This section searches 9 crystals that contain aluminium for a Young's modulus of 57.75 GPa within 7.00 GPa, calculating one candidate at a time with PET-OMat-S in UPET.

Earlier calculations provide the formation energy for all candidates. These values are collected below.

| candidate | formation energy (eV/atom) |
|---|---|
| AlWCN (P3m1) | -0.2555 |
| Ga3AlN4 (P-43m) | -0.7464 |
| AlInAs2 (P-4m2) | -0.3426 |
| AlCoNiIr (Pmmm) | -0.3453 |
| AlIn2SbN2 (Pm) | -0.1020 |
| NbAlWC (P-3m1) | -0.2750 |
| Al6Co3PtRu2 (P4/mmm) | -0.6719 |
| TiMn6Al3As3 (P-6m2) | -0.3055 |
| Al4GaP5 (R3m) | -0.5881 |

Earlier results for crystals that contain aluminium show that those with a higher formation energy mostly have a lower Young's modulus. This guides the choice of the next candidate.

The first candidate is TiMn6Al3As3, whose Young's modulus comes out as 221.33 GPa.

The result exceeds the target. The next candidate is therefore AlIn2SbN2, whose formation energy is higher at -0.1020 eV/atom. Its result is 59.69 GPa.

The crystal thus meets the target of 57.75 GPa, and no further candidate is examined.